## A crystal with a target surface energy from a set of films with (10-10) faces

Which of 12 films with (10-10) faces has a surface energy of 1.960 J/m² within 0.080 J/m² is determined by SevenNet-0 calculations in SevenNet, one candidate at a time. Each candidate's mean nearest-neighbour distance, as obtained in earlier calculations, is given in the table.

| candidate | crystal structure | film | mean nearest-neighbour distance (Å) |
|---|---|---|---|
| NiPd(10-10) | P-3m1 | 9.3 Å | 2.479 |
| CuSn(10-10) | NiAs type | 14.6 Å | 2.598 |
| ZnGaAu(10-10) | P-62m | 12.5 Å | 2.667 |
| TiCoGe(10-10) | P-62m | 21.1 Å | 2.455 |
| LiC6(10-10) | P6/mmm | 3.7 Å | 1.457 |
| ZrTaC2(10-10) | R-3m | 3.7 Å | 2.164 |
| ScGa2InO6(10-10) | P-3m1 | 11.5 Å | 1.980 |
| TaW2N3(10-10) | P-62c | 4.3 Å | 2.078 |
| Zr3CN2(10-10) | P-3m1 | 11.3 Å | 2.212 |
| CrPdSb2(10-10) | P-3m1 | 3.5 Å | 2.676 |
| BaMg2(10-10) | P6_3/mmc | 11.4 Å | 3.339 |
| Ca2PbF6(10-10) | P-3m1 | 10.4 Å | 2.300 |

For films with (10-10) faces, earlier results show that a larger mean nearest-neighbour distance mostly goes with a lower surface energy, and the choice of candidates follows this.

The search begins with ZrTaC2(10-10), at 2.612 J/m². The value is above the target. A candidate with a larger mean nearest-neighbour distance, TiCoGe(10-10) at 2.455 Å, gives 1.948 J/m². This lies within tolerance, so this crystal is the one sought.